## Adjusting the pressure to obtain a chosen lattice parameter a for Ni2SiGe (P2_1/m)

To find the pressure at which Ni2SiGe (P2_1/m) has a lattice parameter a of 5.213 Å, within 0.003 Å, a series of PET-OMAD-S calculations was run in UPET 0.3.1. Runs can be performed at 0, 2.5, 5 and 7.5 GPa, and at no settings in between.

The search begins at 2.5 GPa, with a result of 5.192 Å.

At this point the result is too low. It is known that pressure usually shortens the lattice parameters. This points the search toward 0 GPa, where the value is 5.213 Å.

That value is close enough to the target of 5.213 Å, and no further runs are needed.